Search among 10 crystals of three elements for a shear modulus of 40.4 GPa, tolerance 4.0 GPa. Each candidate run separately with PET-OMat-S in UPET 0.3.1.

Each candidate already has a calculated mean nearest-neighbour distance. The values are below.

| candidate | mean nearest-neighbour distance (Å) |
|---|---|
| Ta4As3P (C2) | 2.58 |
| PdW2B2 (Immm) | 2.09 |
| YScN2 (Fd-3m) | 2.34 |
| VBrN (Cmmm) | 2.12 |
| CrMoN2 (P6_3/mmc) | 2.07 |
| ThPt2Ge2 (P4/nmm) | 2.66 |
| HfBrCl (P4/nmm) | 2.79 |
| V2AgSb3 (P-4m2) | 2.80 |
| AlCu3Pt4 (I4/mmm) | 2.64 |
| Li2TlAg (Heusler) | 2.86 |

Among crystals of three elements, earlier results link a larger mean nearest-neighbour distance to a lower shear modulus in most cases. The choice follows this. Run 1 is VBrN. Its shear modulus comes out at 57.2 GPa. The value is too high. With a larger mean nearest-neighbour distance of 2.34 Å, YScN2 is next and gives 126.7 GPa. YScN2 does not follow the rule. Other factors besides mean nearest-neighbour distance matter. Going on. Over target, so larger mean nearest-neighbour distance next. Candidate Li2TlAg, mean nearest-neighbour distance 2.86 Å. Result: 13.2 GPa. From the last two results, a straight line points to a mean nearest-neighbour distance of about 2.74 Å. Ran HfBrCl (2.79 Å): 59.1 GPa. Linear estimate: mean nearest-neighbour distance near 2.82 Å. Nearest remaining candidate is V2AgSb3, at 2.80 Å. Got 38.4 GPa. That matches the target of 40.4 GPa. This is the crystal we looked for.